**Finding the biaxial strain in the (001) plane that gives Hf2TiGeO8 (Cm) a chosen volume per atom**

The question is which biaxial strain in the (001) plane brings the volume per atom of Hf2TiGeO8 (Cm) to 13.408 Å³, within 0.010 Å³. Calculations with SevenNet-0 in SevenNet answer it. The set of possible settings is limited to -0.5, 0, +0.5 and +1 %.

At +1 %, the first result is 13.486 Å³. So far the result is too high. Since stretching a crystal usually gives it more volume, the next setting is 0 %. It gave 13.326 Å³. A straight line through the last two runs reaches the target near +0.51 %. The nearest available setting is +0.5 %. It gives 13.405 Å³. This is within the tolerance. The search ends.